Here's the question: at which pressure does the lattice parameter b of CsGeI2Br (Pmmm) reach 5.5073 Å, to within 0.0060 Å? We answer it with PBE calculations in GPAW 26.7.0. Our options for the calculation are 0, 0.5, 1 and 2 GPa. Any answer has to be one of these.

Starting with 0 GPa, the result is 5.5271 Å. Here is the reasoning. The value is too high, and pressure usually shortens the lattice parameters. Following that, we pick 0.5 GPa and get 5.4946 Å. Here the target, 5.5073 Å, is bracketed by 0 GPa and 0.5 GPa, and there is nothing available in between. Neither result is close enough. 0.5 GPa comes nearest, at 5.4946 Å. Interpolating linearly, the target would sit at roughly 0.30 GPa.